Calculations with PBEsol in VASP serve to locate the biaxial strain in the (10-10) plane at which LaCrO3 (R-3c) reaches a volume per atom of 11.45 Å³, within 0.03 Å³. The available settings were limited to -3, -1.5, 0, +1.5 and +3 %.

The first run, at 0 %, gives 11.37 Å³. With the value too low, the choice of the next setting follows from the fact that stretching a crystal usually gives it more volume. It is +3 %, with a result of 11.64 Å³.

According to a straight line through the two latest runs, the target should be met near +0.9 %. The nearest setting, +1.5 %, gives 11.44 Å³. This is within the tolerance, and the search ends after three runs.